Calculations with PBEsol in the unnamed plane-wave code are used to find out at which pressure the lattice parameter b of WSnO5 (Cm) equals 7.1484 Å, to within 0.0080 Å. Calculations are possible at 0, 2.5, 5 and 10 GPa. Settings in between these values are not covered.

Starting at 10 GPa, the calculation returns 6.9863 Å. A result that is too low can be corrected with a known relation, namely that pressure usually shortens the lattice parameters. Following it, the search continues at 2.5 GPa, which gives 7.1170 Å. The last two results define a straight line that reaches the target at about 0.7 GPa. Since the closest setting available is 0 GPa, the next run uses it and gives 7.1527 Å. The search is complete after three runs, because this value is within the tolerance.

Here is the complete set of runs from this workflow, arranged by the order of execution.

| pressure (GPa) | b (Å) |
|---|---|
| 10 | 6.9863 |
| 2.5 | 7.1170 |
| 0 | 7.1527 |